**Selecting from crystals of three elements by mean nearest-neighbour distance**

Among 11 crystals of three elements, we look for a mean nearest-neighbour distance of 2.728 Å, allowing a tolerance of 0.030 Å. The mean nearest-neighbour distance is computed with LDA in VASP 6.6.1, one candidate at a time. The table below lists the known mean atomic mass of every candidate.

```
candidate          mean atomic mass (u)
GaIn5N6 (P31m)                     60.7
Ge2SeS (P4/mmm)                    64.1
InNiPt2 (C2/m)                    140.9
MnGa2Co (Heusler)                  63.3
InAuTe2 (P-6m2)                   141.7
ZrTiSi2 (Pmmm)                     48.8
TiVSi4 (Amm2)                      35.2
ZnSnO3 (R3c)                       46.4
W3MoN4 (P-6m2)                     87.9
SbPO5 (C2/c)                       33.2
In2Ni6C (Fm-3m)                    66.0
```

Among crystals of three elements, a higher mean atomic mass has mostly gone together with a larger mean nearest-neighbour distance in earlier results, and the choice of candidates is guided by this.

The first candidate is InNiPt2, with a mean nearest-neighbour distance of 2.666 Å. With the result below the target, we continue with InAuTe2, whose mean atomic mass is higher at 141.7 u. It gives 2.756 Å. This value agrees with the target of 2.728 Å within the tolerance, so this crystal is the one looked for.